**Selecting a crystal with a prescribed net spin moment per atom from crystals of space group Pm that contain silicon**

The search covers 8 crystals of space group Pm that contain silicon and seeks a net spin moment per atom of 0.381 μB, within 0.008 μB. The net spin moment per atom of each candidate is calculated separately with r2SCAN in VASP.

The mean nearest-neighbour distance of the candidates, as obtained in earlier calculations, is summarised in the following table.

```
candidate     mean nearest-neighbour distance (Å)
V2NiPt5Si8                                  2.405
Mn2Cu4SiGeS8                                2.241
Co3NiSi2                                    2.297
Zr3VRuMoSi3                                 2.599
Co6Ni2Si3Ge                                 2.310
Co6Ni2SiGe3                                 2.341
CoPt2RuSi4                                  2.348
Co3NiSiGe                                   2.326
```

Among crystals of space group Pm that contain silicon, a larger mean nearest-neighbour distance mostly goes with a smaller value of net spin moment per atom, according to earlier results. The search makes use of this.

The first candidate is V2NiPt5Si8, with a net spin moment per atom of 0.228 μB. This result is too low, so the next candidate has a smaller mean nearest-neighbour distance: Co3NiSi2, with 2.297 Å. It gives 0.384 μB. This crystal matches the target 0.381 μB, so the search stops here after two runs.